Locating a crystal with a given volume per atom among crystals of space group P3m1

The task is to find, among 12 crystals of space group P3m1, one with a volume per atom of 43.024 Å³ within 0.900 Å³. Candidates are calculated one after another using PET-OMat-S in UPET. The table below lists the mean atomic mass of each candidate, which is already known.

| candidate | mean atomic mass (u) |
|---|---|
| NbSi3Ge2C2 | 43.31 |
| KNaSn7 | 99.23 |
| SnPb7 | 196.14 |
| GaBN2 | 27.14 |
| Ta2CrRuN4 | 71.37 |
| Li3Au5 | 125.71 |
| Cd2Pb2SeS3 | 101.80 |
| Hg8Te3Se4S | 145.97 |
| Cd5HgSe4S2 | 95.22 |
| Co2BrN | 52.94 |
| AlIn2Sb3 | 103.65 |
| V4MoAs4C | 61.14 |

Among crystals of space group P3m1, a higher mean atomic mass has mostly gone with a larger volume per atom in earlier results. This helps us decide which candidate to try.

For Ta2CrRuN4, the first candidate, the calculated volume per atom is 12.273 Å³. This is too low, so the next candidate should have a higher mean atomic mass: SnPb7, with 196.14 u. It gives 42.633 Å³. This is the crystal we were looking for, so the search stops here.